# The maximum instantaneous d-shell moment of crystals of the Cu3Au type: looking for a target value

The question in this section is which of 12 crystals of the Cu3Au type has a maximum instantaneous d-shell moment of 2.877 μB, to within 0.090 μB. The maximum instantaneous d-shell moment was calculated one candidate at a time with PBEsol+DMFT in w2dynamics 1.1.5 on the bands of Quantum ESPRESSO 7.5. Before these calculations, the structures were relaxed using a different method, r2SCAN. The DMFT results are for the paramagnetic state at 600 K. Earlier calculations give the maximum lasting d-shell moment for every candidate, as shown in the following table.

| candidate | max. lasting moment of a d shell (μB) |
|---|---|
| Ti3Ga | 0.22 |
| NiPt3 | 0.48 |
| NbAl3 | 0.10 |
| AuRh3 | 0.27 |
| Pt3Ru | 0.40 |
| MnNi3 | 3.45 |
| Ti3Sn | 0.37 |
| CrRh3 | 1.98 |
| Mn3Sn | 3.50 |
| NbRh3 | 0.03 |
| PtRh3 | 0.16 |
| GaFe3 | 1.77 |

Earlier results for crystals of the Cu3Au type show that those with a larger maximum lasting d-shell moment mostly have a larger maximum instantaneous d-shell moment, and this was used to guide the choice of candidates.

1. First, Ti3Ga was calculated, and the result is 1.672 μB.
2. Since the result is too low, I moved to CrRh3, whose maximum lasting d-shell moment is larger at 1.98 μB, and this gives 2.826 μB.

As this falls within the tolerance, this crystal is the one sought, and no further crystals were examined.